A prescribed minimum direct gap for AlAgTe2 (I-42d) and the biaxial strain in the (110) plane required to reach it

It is asked at which biaxial strain in the (110) plane the minimum direct gap of AlAgTe2 (I-42d) reaches 1.128 eV, within 0.006 eV. The question is answered by calculations with PBEsol in GPAW. The crystal structures had been relaxed beforehand with r2SCAN. The settings open to calculation are restricted to -1.6, -0.8, 0, +0.8 and +1.6 %.

The first run, at 0 %, gives 1.065 eV. Because the value is too low and the direction of the required change is not yet known, a second calculation is performed at +1.6 %. The result is 1.004 eV.

A straight line through the last two runs reaches the target at about -1.65 %. The nearest available setting is -1.6 %, which gives 1.126 eV. This is within the tolerance, and the search ends.